Which strain along [010] under uniaxial stress gives NaSbO3 (Cmcm) the volume per atom I wanted

To find the strain along [010] under uniaxial stress that brings the volume per atom of NaSbO3 (Cmcm) to 11.591 Å³ (within 0.010 Å³), I ran a series of PBEsol calculations in VASP 6.6.1. Keep in mind that I can only compute at -2, -1, 0, +1 and +2 %.

I started at -1 % and got 11.521 Å³. So far the value is too low. We know that stretching a crystal usually gives it more volume, so the next setting I tried was 0 %. It gave 11.592 Å³. That is within the tolerance, so I stopped there. I'd expect exactly 11.591 Å³ at around -0.01 %, interpolating between the runs.